The aim is to find the thickness of a film with (001) faces at which VPt2 (Immm) has a density of states near the Fermi level of 1.113 states/eV per atom (tolerance 0.040 states/eV per atom). Calculations were run with PBEsol in VASP. The available settings are limited to 4.2, 8.4, 12.6 and 16.8 Å.

The first run, at 4.2 Å, gives 1.892 states/eV per atom. The first run used a setting at one end of the available range, and its value was too high. Only settings on one side therefore remain, and the next is 8.4 Å, which gives 1.229 states/eV per atom. That moved towards the target without reaching it. Going further, to 12.6 Å, yields 1.121 states/eV per atom. That lies close enough to 1.113 states/eV per atom, and the search stops after three runs.